Target: a volume per atom of 14.2 Å³, give or take 0.2 Å³. Candidates: 15 crystals that contain zirconium. Method: WC in Quantum ESPRESSO, one crystal per run.

Each candidate with its mean atomic mass, which we already have:

| candidate | structure | mean atomic mass (u) |
|---|---|---|
| ZrFe2Sn | Heusler | 80.41 |
| ZrNbN2 | P4/mmm | 53.04 |
| BaZr2PbO6 | P4/mmm | 62.30 |
| ZrNbCN | P4/mmm | 52.54 |
| ZrRu | CsCl type | 96.15 |
| Y3ZrN4 | Cmmm | 51.75 |
| ZrZn2 | cubic Laves | 73.99 |
| Ba2ZrHfO6 | Fm-3m | 64.04 |
| ZrCoBi | half-Heusler | 119.71 |
| BaZrO3 | cubic perovskite | 55.31 |
| ZrZn3 | Cu3Au type | 71.84 |
| ZrWC | P3m1 | 95.69 |
| Zr2SN2 | P-3m1 | 48.50 |
| ZrO2 | P4_2/mnm | 41.07 |
| ZrRuN2 | R-3m | 55.08 |

In earlier results for crystals that contain zirconium, mean atomic mass and volume per atom mostly rise together: a higher mean atomic mass, a larger volume per atom. That tells us where to look.

The first crystal calculated is ZrCoBi. Result: 19.4 Å³. Too high. So next a crystal with a lower mean atomic mass: ZrZn3, whose mean atomic mass is 71.84 u. It gives 16.0 Å³. A straight line through the last two results puts the target at a mean atomic mass of about 46.50 u. Of the candidates left, Zr2SN2 comes nearest, at 48.50 u, and gives 14.3 Å³. This crystal meets the condition, and the search ends here.